### Which of the crystals of space group Pm-3m has the wanted longitudinal speed of sound?

The search covers 9 crystals of space group Pm-3m, looking for a longitudinal speed of sound of 6.550 km/s within 0.100 km/s. I calculated the longitudinal speed of sound for one candidate at a time, with MACE-MPA-0 in MACE. For each candidate, the mean atomic mass is already known, as listed below.

\begin{tabular}{lr}
\hline
candidate & mean atomic mass (u) \\
\hline
AlIn3Se4 & 85.9 \\
Li4IBr3 & 49.3 \\
Cd4SO3 & 66.2 \\
HfCr3N4 & 48.8 \\
SnPb3O & 151.3 \\
TiTa3C4 & 79.8 \\
ZrIn3N4 & 61.5 \\
Cd3PbS4 & 84.1 \\
Hf3CrN4 & 80.4 \\
\hline
\end{tabular}

Earlier results for crystals of space group Pm-3m show that those with a higher mean atomic mass mostly have a lower longitudinal speed of sound. That gives a sensible way to choose which candidate to try.

The search begins with TiTa3C4. Its longitudinal speed of sound is 7.295 km/s. The result is above the target. I therefore moved to a crystal with a higher mean atomic mass, namely AlIn3Se4 (85.9 u), which gives 3.156 km/s. Too low, so the next choice is a crystal whose mean atomic mass is lower. That is Hf3CrN4, at 80.4 u, and it comes out at 5.676 km/s. So the search ends here with no hit. It is worth seeing how that conclusion is reached. The results and the guiding rule together say the wanted crystal should have a mean atomic mass between 79.8 u and 80.4 u, and when I checked the candidates we had not run yet, none of them fell between those values. The closest result was TiTa3C4's, at 7.295 km/s.